# On the share of P replaced by As required for a prescribed longitudinal speed of sound of SnP (rock salt)

The question addressed here is at which share of P replaced by As the longitudinal speed of sound of SnP (rock salt) reaches 4.530 km/s, within 0.030 km/s. It is answered by PBE calculations in the unnamed plane-wave code. Within the present scheme, calculations are possible exclusively at 0, 25, 50, 75 and 100 %.

Starting at 100 %, the calculation returns 4.069 km/s. The search began at an extreme of the available settings. The value obtained there was too low, which leaves only settings on one side. Of these, 75 % is taken next and gives 4.198 km/s. A linear estimate from the last two runs gives about 11 %. Since 0 % is the nearest available setting, it is used next, yielding 4.696 km/s. Linear estimation from the last two results places the target near 25 %. The closest setting available is 25 %, where the value is 4.511 km/s. The target, 4.530 km/s, is thus reached within the tolerance after four runs.